### Finding the biaxial strain in the (001) plane that gives AlInCu2O4 (P2/m) a chosen volume per atom

Using PBE in VASP 6.6.1, we search for the biaxial strain in the (001) plane at which the volume per atom of AlInCu2O4 (P2/m) comes to 12.188 Å³, allowing a deviation of 0.020 Å³. We can run the calculation only at -2.4, -1.6, -0.8 and 0 %.

At −1.6 %, the starting point, the calculation yields 11.901 Å³.
The value so far is too low. Since stretching a crystal usually gives it more volume, the next run moves to 0 %, which gives 12.198 Å³.
Here the result reaches the target of 12.188 Å³ within the tolerance, and the search ends.